# Selection of a crystal with a given density from crystals of space group F-43m that contain oxygen

For 11 crystals of space group F-43m that contain oxygen, the density is computed one by one with MACE-MPA-0 using MACE, until a value of 7.50 g/cm³ within 0.09 g/cm³ is found.

The candidates are listed below together with their known mean atomic mass.

| candidate | mean atomic mass (u) |
|---|---|
| SrCaScIrO6 | 46 |
| MgGa4CdO8 | 39 |
| BaCaYSbO6 | 48 |
| SrCaDySbO6 | 51 |
| MnGa4FeO8 | 37 |
| BaCaYTaO6 | 54 |
| MgZnO2 | 30 |
| KLaHfRuO6 | 55 |
| SrZrHfPbO6 | 66 |
| HfNbSnPbO6 | 69 |
| KNaTaAsO6 | 41 |

The choice is guided by earlier results for crystals of space group F-43m that contain oxygen, in which the density is mostly higher where the mean atomic mass is higher. Starting with MgZnO2, the result is 4.11 g/cm³. Since the result is too low, a higher mean atomic mass is required. The candidate SrZrHfPbO6 (66 u) gives 7.53 g/cm³. The search is ended here, since this crystal is the one sought. It was found after two runs.